**Target mean nearest-neighbour distance for TiCd (P4/nmm): search over biaxial strain in the (001) plane**

Calculations with r2SCAN in the unnamed plane-wave code are used to determine the biaxial strain in the (001) plane at which the mean nearest-neighbour distance of TiCd (P4/nmm) equals 2.893 Å, within 0.002 Å. Runs can be performed at 0, +1, +2 and +3 %, and at no other setting.

Starting at +3 %, the calculation returns 2.908 Å.

It is known that stretching a crystal usually moves its atoms apart. As the value was too high, the search moved to +2 %, and the result was 2.892 Å. This meets the target within the tolerance. In total, two runs were needed.